This page tracks a search for the biaxial strain in the (001) plane that brings the mean nearest-neighbour distance of GaInAsP (P-4m2) to 2.4814 Å within 0.0010 Å, with each run done in VASP 6.6.1 at the PBEsol level. Only the settings -0.75, 0, +0.75 and +1.5 % are available for runs, so the search is limited to these.

The search begins at 0 %, where the value is 2.4676 Å. Our current value is too low. Physics points the way here: stretching a crystal usually moves its atoms apart. Following that, we moved to +0.75 % and obtained 2.4743 Å. From a straight line through the previous two points, the target should lie at roughly +1.54 %. Running at the nearest setting, +1.5 %, gives 2.4810 Å. This lies within the tolerance of the target, so the search ends here, after three runs.